## Matching a target maximum zone-centre phonon frequency without LO shift in SrTiO3 (I4/mcm) by varying the biaxial strain in the (001) plane

The maximum zone-centre phonon frequency without LO shift of SrTiO3 (I4/mcm) is to be brought to 834.1 cm⁻¹, within 1.0 cm⁻¹. The required biaxial strain in the (001) plane is found by runs with PBEsol, done in VASP 6.6.1. Available settings: -1.5, -0.75, 0, +0.75 and +1.5 %. No other settings can be run.

The starting point is 0 %. There, 818.8 cm⁻¹ is found. Too low a value is obtained. One run does not show the direction. A second run is therefore made at -0.75 %, with 826.1 cm⁻¹. From a linear estimate, the target is expected near -1.57 %. So -1.5 % is used, as the closest setting. The result is 834.8 cm⁻¹. This lies within the tolerance of the target. The search is finished after three runs.

For reference, the runs are tabulated below in the sequence in which they were performed.

```
strain (%)  max. phonon at Γ, no LO shift (cm⁻¹)
0                                          818.8
-0.75                                      826.1
-1.5                                       834.8
```